# Reaching a target band gap for HfO2 (P4_2/nmc) by adjusting the biaxial strain in the (001) plane

Our task concerns HfO2 (P4_2/nmc). We look for the biaxial strain in the (001) plane at which its band gap is 4.1 eV, within 0.1 eV. The calculations use PBE and run in Elk. The crystal structures were relaxed before these calculations. This was done with another method, PBEsol. Keep in mind that only a few settings are available. They are 0, +1, +2 and +3 %.

At 0 %, the first calculation yields 4.7 eV.

The first run sat at one end of the range of settings, and its result came out too high. That leaves settings on one side only. The next run, at +1 %, gives 4.5 eV.

A linear estimate from the last two runs points to about +3.0 %. We cannot use that exact value. The closest setting is +3 %, and it gives 4.1 eV.

That is what we wanted. The target of 4.1 eV is reached within the tolerance, and the search ends after three runs.